**Tuning the band gap of Mg5ZnO6 (Cmmm) by pressure**

Target: a band gap of 3.012 eV for Mg5ZnO6 (Cmmm), within 0.010 eV. I vary the pressure and calculate with PBEsol, using FLEUR MaX-R8.1. Runs are possible at 0, 2.5, 5 and 7.5 GPa only.

I begin with 0 GPa and get 2.772 eV. Since the first run sat at an extreme setting and gave too low a value, only one direction is left to search. The next run used 5 GPa. It gave 2.936 eV. A straight line through the last two runs reaches the target at about 7.3 GPa. The nearest setting available is 7.5 GPa, which gives 3.013 eV. That is within the tolerance, so I stop here.